Al2CoNi (P4/mmm): adjusting pressure to obtain a required lattice parameter c

For Al2CoNi (P4/mmm), the question is which pressure yields a lattice parameter c of 5.639 Å, within 0.007 Å. The answer is sought through LDA calculations performed with Quantum ESPRESSO. Calculations are available only at the following settings: 0, 4, 8, 12 and 16 GPa.

The run at 0 GPa returns 5.703 Å. At this stage the result is too high. It is known that pressure usually shortens the lattice parameters. The search therefore moves to 8 GPa, where the value is 5.626 Å. With the target bracketed by 0 GPa and 8 GPa, a setting in between, 4 GPa, is chosen. The result is 5.661 Å. Between 4 GPa and 8 GPa, two neighbouring settings, the result passes through the target of 5.639 Å. Neither setting, however, gives a value within the tolerance, so the search finds no match. The nearest value is 5.626 Å, obtained with 8 GPa. Interpolating linearly gives an estimate of about 6.5 GPa for the target.

Table of all runs, listed in the order of execution:

```
pressure (GPa)  c (Å)
0               5.703
8               5.626
4               5.661
```